Locating the strain along [100] under uniaxial stress at which LaYAl2O6 (I-42m) reaches a set band gap

Find the strain along [100] under uniaxial stress for which the band gap of LaYAl2O6 (I-42m) is 5.24 eV, to within 0.01 eV. The band gap comes from HSE06 calculations in the unnamed code. Before these calculations, the structures had been relaxed with PBEsol. The available settings are -1.6, -0.8, 0, +0.8 and +1.6 %. There are no runs at any other setting.

At 0 %, the result is 5.20 eV.

That is too low, and one run does not tell us which way to go. So a second run at +1.6 %: it gives 5.24 eV. This lies within the tolerance of the target, and the search is done.